### Target elastic constant C13 among crystals of space group P4/mmm

Goal: an elastic constant C13 of 75.6 GPa ± 4.0 GPa among 16 crystals of space group P4/mmm. Candidates are calculated one by one (rigid-ion Morse, LAMMPS). Volume per atom for each candidate, from earlier calculations:

| candidate | volume per atom (Å³) |
|---|---|
| Ba4CaSn5O15 | 13.821 |
| Mg3ZnO4 | 9.410 |
| Ba2CaSn3O9 | 13.672 |
| BaZrFe2O6 | 11.531 |
| Ba2SrZr3O9 | 14.644 |
| SrCaZr2O6 | 14.205 |
| Nd2TiZnO6 | 12.323 |
| BaSrTi2O6 | 12.449 |
| BaCaGe2O6 | 11.273 |
| Sr2ZrSnO6 | 13.955 |
| Sr3MgO4 | 15.490 |
| BaSr2Ge3O9 | 11.485 |
| Sr3Ti2SnO9 | 12.549 |
| Ba4Zr3SnO12 | 14.607 |
| TiZn2SiO6 | 10.137 |
| Sr3Zr2SnO9 | 14.103 |

The choice is guided by earlier results for crystals of space group P4/mmm: a larger volume per atom mostly means a lower elastic constant C13. First: Sr3Ti2SnO9, giving 112.2 GPa. Too high, hence Ba4Zr3SnO12, with volume per atom 14.607 Å³, which is larger. It gives 86.7 GPa. Above the target, so a larger volume per atom is needed: Sr3MgO4, at 15.490 Å³, gives 35.9 GPa. A straight line through the last two results puts the target at a volume per atom of about 14.800 Å³. Nearest among those left is Ba2SrZr3O9 (14.644 Å³), which gives 79.1 GPa. The result meets 75.6 GPa within the tolerance, and this crystal is the one looked for.